The question addressed here is which biaxial strain in the (111) plane gives Ni3Ge (Cu3Au type) a minimum optical phonon frequency of 178.70 cm⁻¹, to within 0.70 cm⁻¹. Runs are carried out with LDA in SIESTA. Only the settings -4.5, -3, -1.5 and 0 % are available for these runs.

At 0 %, the starting point, the result is 181.24 cm⁻¹. The first run was made at one end of the range of settings, and its value came out too high. Only settings on one side of it therefore remain, so -1.5 % was run next, giving 179.17 cm⁻¹. With this the target of 178.70 cm⁻¹ is met to within tolerance, and no further runs are needed.